**Selection of films with (11-20) faces with a given surface energy**

Among 8 films with (11-20) faces, a crystal with a surface energy within 0.05 J/m² of 1.01 J/m² is sought. Each candidate is calculated in turn with r2SCAN, using the unnamed plane-wave code.

The following table gives each candidate with its mean nearest-neighbour distance, taken from earlier calculations.

```
candidate,crystal structure,film,mean nearest-neighbour distance (Å)
AlInP2(11-20),R3m,8.0 Å,2.40
Hf4BiAsP2(11-20),P-6m2,5.6 Å,2.54
LiTiO2(11-20),R-3m,4.3 Å,1.93
Ga2InAs2P(11-20),P3m1,6.2 Å,2.43
Zn2Cd3Se2S3(11-20),R3m,8.1 Å,2.41
ZrTiVN3(11-20),P3m1,4.6 Å,2.02
Cd4TeS3(11-20),R-3m,7.8 Å,2.59
MgSiN2(11-20),P3m1,6.2 Å,1.76
```

Among films with (11-20) faces, a larger mean nearest-neighbour distance has mostly gone with a lower surface energy in earlier results, and the search uses this as a guide. The first candidate is Cd4TeS3(11-20), with a surface energy of 0.51 J/m². Being below the target, this calls for a smaller mean nearest-neighbour distance. AlInP2(11-20), at 2.40 Å, gives 0.79 J/m². This lies below the target. With its smaller mean nearest-neighbour distance of 2.02 Å, ZrTiVN3(11-20) is calculated next and gives 2.67 J/m². After three runs, the search was closed without finding the sought crystal. The results indicate that a match requires mean nearest-neighbour distance from 2.02 Å to 2.40 Å. None of the candidates not yet computed lies within these bounds. The best result was 0.79 J/m², obtained for AlInP2(11-20).